Data for Si9Pb (R3m): mean nearest-neighbour distance against pressure

The pressure at which the mean nearest-neighbour distance of Si9Pb (R3m) comes to 2.3551 Å, within 0.0020 Å, is sought. Calculations were performed with PBE in CP2K 2026.2. No settings other than 0, 2, 4 and 6 GPa were considered in the calculations.

The search is started at 0 GPa, where 2.3897 Å is obtained. The next run used 2 GPa, which gave 2.3717 Å. This setting was chosen on the side indicated by physics, since pressure usually brings the atoms closer together and the preceding value was too high. By a linear estimate from the last two runs, the target lies at about 3.8 GPa. The run is made at the nearest available setting, 4 GPa, and gives 2.3556 Å. The deviation from the target is within the tolerance. The search was therefore closed.

A complete record of the runs, arranged in the order in which they were made, is given in the table below.

```
pressure (GPa)  mean nearest-neighbour distance (Å)
0                                            2.3897
2                                            2.3717
4                                            2.3556
```